The question is which of 8 crystals of the CdI2 type has a density of 3.613 g/cm³, within 0.200 g/cm³. The density is calculated with revPBE+D3(BJ) in GPAW, one candidate at a time.

For all candidates, the mean atomic mass is available beforehand:

```
candidate,mean atomic mass (u)
TiSe2,69
SnSe2,92
TaS2,82
PtSe2,118
ZrS2,52
PtS2,86
SnS2,61
TiS2,37
```

Among crystals of the CdI2 type, a higher mean atomic mass mostly goes with a higher density, according to earlier results. The search uses this trend to pick the next candidate.

First, PtS2 is calculated, giving a density of 8.738 g/cm³.

Since the result exceeds the target, the next choice is TiS2, whose mean atomic mass of 37 u is lower. It yields 3.621 g/cm³.

With this result the crystal sought is found, and no further candidates are examined.